### Finding a crystal of the required mean nearest-neighbour distance among crystals of space group Cm

Aim: find among 11 crystals of space group Cm one whose mean nearest-neighbour distance is 1.604 Å, within 0.020 Å. Candidates are run one by one with PBEsol in Quantum ESPRESSO 7.5.

For guidance, the known mean atomic mass of each candidate:

<table>
<tr><th>candidate</th><th>mean atomic mass (u)</th></tr>
<tr><td>Li3AlGa2S5O</td><td>30.3</td></tr>
<tr><td>Zn2Cd2TeSe3</td><td>90.0</td></tr>
<tr><td>NaLiMgGeO4</td><td>23.9</td></tr>
<tr><td>AlGa7As5P3</td><td>61.4</td></tr>
<tr><td>AlB3N4</td><td>14.4</td></tr>
<tr><td>GaInP2</td><td>61.6</td></tr>
<tr><td>Hg5PbSe3S3</td><td>128.6</td></tr>
<tr><td>Mg2ZnCd2O5</td><td>41.9</td></tr>
<tr><td>Zr4HfNbN6</td><td>60.0</td></tr>
<tr><td>Hg3PbTe4</td><td>164.9</td></tr>
<tr><td>Al3Ga3As2P4</td><td>47.0</td></tr>
</table>

As a guide: in earlier results for crystals of space group Cm, a higher mean atomic mass usually came with a larger mean nearest-neighbour distance.

The calculation for Zr4HfNbN6, the first candidate, gives 2.238 Å. That is too high, so a crystal with a lower mean atomic mass is next: AlB3N4, whose mean atomic mass is 14.4 u. It gives 1.597 Å. That is the one. Two runs in all.